This brief looks for the biaxial strain in the (0001) plane at which NbAl10W (P312) has an in-plane stress of -3.94 GPa, to within 0.40 GPa. The calculations use PBE and are run with GPAW 26.7.0. For reference, the available settings are -1.5, -0.75, +0.75 and +1.5 %, and no others.

We begin at +0.75 %, which gives 1.72 GPa. It is known that more stretching needs more tensile stress. With the current value too high, the next setting to try is -0.75 %, which yields -1.94 GPa. A straight line through the last two runs reaches the target at about -1.57 %. The nearest available setting is -1.5 %, which gives -4.10 GPa. This meets the target: at -1.5 %, the value is -4.10 GPa, after three runs in all.